Which of 8 crystals of space group I-4 that contain selenium has a longitudinal speed of sound of 3.78 km/s, within 0.09 km/s? The longitudinal speed of sound is calculated with PET-OMat-S+D3(BJ) in UPET 0.3.1, one candidate at a time. Previous work has computed the mean nearest-neighbour distance for each candidate. The table collects these values.

| candidate | mean nearest-neighbour distance (Å) |
|---|---|
| ZnAl2Se4 | 2.4142 |
| Ga4SeC2S | 2.1040 |
| In4SeC2S | 2.3037 |
| NaIn2AgSe4 | 2.6334 |
| Al4SeC2S | 2.0739 |
| Cd4TeSeS2 | 2.5936 |
| LiGeBSe4 | 2.1776 |
| ZnAlGaSe4 | 2.4189 |

Past calculations on crystals of space group I-4 that contain selenium point to a trend. A larger mean nearest-neighbour distance mostly comes with a lower longitudinal speed of sound. This guides the choice of candidates. We start with NaIn2AgSe4. The calculation gives 3.22 km/s. This is below the target. A candidate with a smaller mean nearest-neighbour distance should help, and Cd4TeSeS2 has one, at 2.5936 Å. Its result is 3.64 km/s. The result falls short. We turn to a crystal with a smaller mean nearest-neighbour distance: ZnAlGaSe4, at 2.4189 Å. Its result is 4.08 km/s. What the search needed was a crystal with a mean nearest-neighbour distance between 2.4189 Å and 2.5936 Å. Both the results so far and the rule guiding the search point to that range. Among the candidates not yet tried, none lies inside it. Cd4TeSeS2 came nearest, with 3.64 km/s.